**Search over pressure for a chosen lattice thermal conductivity at 300 K of C (diamond)**

A lattice thermal conductivity at 300 K of 2546.41 W/(m K), within 20.00 W/(m K), is targeted for C (diamond) by varying the pressure. All runs were made in Quantum ESPRESSO 7.5 with PBEsol. Calculations can be carried out at 0, 4, 8, 12 and 16 GPa only.

At 0 GPa, a value of 2338.61 W/(m K) is obtained. 8 GPa was taken next, giving 2536.21 W/(m K). This follows because the first run, made at an extreme setting, was too low, so only settings on one side were left. That lies within the tolerance, and no further runs were needed.